**A search among crystals that contain selenium for a given electronic permittivity**

Which of 12 crystals that contain selenium has an electronic permittivity of 5.5, within 0.1? To find out, we calculate the electronic permittivity of one candidate after another with r2SCAN in the unnamed plane-wave code.

For each candidate, the minimum direct gap is already known from previous calculations. The values are:

```
candidate,minimum direct gap (eV)
ZnIn2Se4 (I-4),1.5
ZnCd3Se2S2 (Cmm2),1.4
Na3Y3Se5S (Cm),2.8
Al2Ag2TeSe3 (C2),1.7
ZnBe3Se4 (P-43m),3.2
GeSnSeS3 (P1),2.4
MgCdSeS (Pmm2),2.2
ZnSe (R3m),1.9
LiGaSe2 (I-42d),2.7
Sr2CdSe2F2 (P-4m2),2.4
MgCd2Se3 (Cc),1.7
Mg3ZnSe4 (P-43m),2.8
```

The choice of candidates is guided by earlier results for crystals that contain selenium, in which a larger minimum direct gap mostly came with a lower electronic permittivity.

1. A first calculation, for Al2Ag2TeSe3, yields 6.5.
2. Since the value is too high, the next candidate is GeSnSeS3, with a larger minimum direct gap of 2.4 eV. Its result is 5.5.

This crystal is the one sought, and the search ends with two runs in total.